# Setting the work function of TiSi (Cmmm) by adjustment of thickness of a film with (100) faces

The objective is a work function of 3.86 eV for TiSi (Cmmm), to within 0.01 eV, by adjusting the thickness of a film with (100) faces. Each run is a PBE calculation in GPAW 26.7.0. Structural relaxation was carried out in advance with PBEsol, not with the method used for the values reported here. Only the following settings can be evaluated: 5.4, 7.2, 9 and 10.8 Å.

An initial run is made at 9 Å and gives 3.83 eV. Since the result falls short of the target and the direction is not yet known, a further run is made at 5.4 Å, giving 3.90 eV. Since the target is bracketed by the runs at 5.4 Å and 9 Å, an intermediate setting of 7.2 Å is chosen. The result is 3.86 eV. The result is close enough to the target, and the search stops after three runs.